The goal is a crystal with a density of 3.585 g/cm³. A deviation of up to 0.400 g/cm³ is accepted. There are 16 crystals of space group Cmcm to choose from. We calculate them one by one with MACE-MPA-0 in MACE 0.3.16.

The table below gives the known mean atomic mass of each candidate.

<table>
<tr><th>candidate</th><th>mean atomic mass (u)</th></tr>
<tr><td>MgCrO4</td><td>23</td></tr>
<tr><td>Co</td><td>59</td></tr>
<tr><td>Y2HfO5</td><td>55</td></tr>
<tr><td>V3Mo</td><td>62</td></tr>
<tr><td>Cu3Se2S</td><td>63</td></tr>
<tr><td>TaMo2</td><td>124</td></tr>
<tr><td>NaFeF3</td><td>27</td></tr>
<tr><td>MgSn2O5</td><td>43</td></tr>
<tr><td>Na2SO4</td><td>20</td></tr>
<tr><td>YAlSi</td><td>48</td></tr>
<tr><td>TaB</td><td>96</td></tr>
<tr><td>Li2AgAs</td><td>49</td></tr>
<tr><td>MgTi2O5</td><td>25</td></tr>
<tr><td>CoMo3B3</td><td>54</td></tr>
<tr><td>Sc3Co2Ge3</td><td>59</td></tr>
<tr><td>La2PbO4</td><td>78</td></tr>
</table>

In earlier results for crystals of space group Cmcm, the mean atomic mass and the density mostly rise together. A higher mean atomic mass thus points to a higher density. This guides the choice.

We start with Cu3Se2S. The calculated density is 5.514 g/cm³. Too high. The next candidate should have a lower mean atomic mass. YAlSi, at 48 u, gives 4.074 g/cm³. From the last two results, a linear estimate gives a mean atomic mass of about 43 u. Among the remaining crystals, MgSn2O5 is nearest, at 43 u. The calculation gives 5.297 g/cm³. The result for MgSn2O5 moved away from the target. This goes against the rule of thumb. So the mean atomic mass is not all that counts. The search goes on. Since the result is too high, MgTi2O5 comes next. Its mean atomic mass of 25 u is lower. The calculation gives 3.544 g/cm³. This meets the target of 3.585 g/cm³, so the search ends here.